## Matching a required ionisation energy within films that contain barium

The question is which of 8 films that contain barium has an ionisation energy of 5.002 eV, within 0.060 eV. I calculate the ionisation energy with PBE in SIESTA 5.4.2, one candidate at a time. The geometries come from an earlier relaxation with r2SCAN. I collected the band gap of the candidates from earlier calculations in the following table.

| candidate | crystal structure | film | band gap (eV) |
|---|---|---|---|
| Ba2TaBiO6(010) | C2/m | 9.1 Å | 0.963 |
| BaTeS2(100) | P-42_1m | 10.8 Å | 1.035 |
| BaSe2(010) | C2/c | 9.6 Å | 0.887 |
| Ba2YNbO6(110) | Fm-3m | 9.0 Å | 2.382 |
| Ba2PCl(11-20) | R-3m | 6.9 Å | 0.612 |
| BaCd2P2(11-20) | P-3m1 | 4.5 Å | 1.325 |
| BaZrO3(100) | I4/mcm | 11.9 Å | 3.497 |
| BaSnS2(010) | P2_1/c | 18.7 Å | 1.915 |

For films that contain barium, earlier results link a larger band gap to a higher ionisation energy in most cases. That guided which candidate I took. I began with BaSe2(010). Its ionisation energy comes out as 4.109 eV. Since the result is below the target, I picked a crystal with a larger band gap: BaSnS2(010), at 1.915 eV. It gives 3.580 eV. This is against the rule of thumb: BaSnS2(010) lies further from the target than before. Other factors besides band gap play a part, so I keep searching. Since the result is below the target, I picked a crystal with a larger band gap: BaZrO3(100), at 3.497 eV. It gives 5.621 eV. The value lies above the target, which points to a smaller band gap. The next candidate is Ba2YNbO6(110), with 2.382 eV, and it yields 5.011 eV. This crystal meets the criterion, so I stopped after four runs.